Question: at which pressure does the density of BN (zinc blende) reach 3.646 g/cm³, within 0.007 g/cm³? Answered with PBEsol calculations in Quantum ESPRESSO 7.5. Calculations can be done at 0, 4, 8 and 16 GPa only.

The first run, at 0 GPa, gives 3.512 g/cm³. The value so far is too low. Since pressure raises the density, the next setting is 8 GPa, which gives 3.583 g/cm³. The last two points put the target near 15.1 GPa on a straight line. Run at 16 GPa, the nearest available, gives 3.650 g/cm³. Within tolerance at 16 GPa (3.650 g/cm³). Total: three runs.